Task: determine the share of S replaced by Se for which the lattice parameter c of NbS (WC type) equals 3.292 Å to within 0.001 Å, using HSE06 calculations in the unnamed code. Restrict the search to 0, 3.7, 5.56 and 12.5 %, since these are the only settings at which runs can be carried out.

At 5.56 % the result is 3.301 Å. This is too high, and one run does not show which way to go, so a second run is made at 3.7 %. It gives 3.297 Å. Linearly, the target would lie at about 1.4 %. The closest setting available is 0 %. It gives 3.292 Å. That is close enough to the target, so we stop here.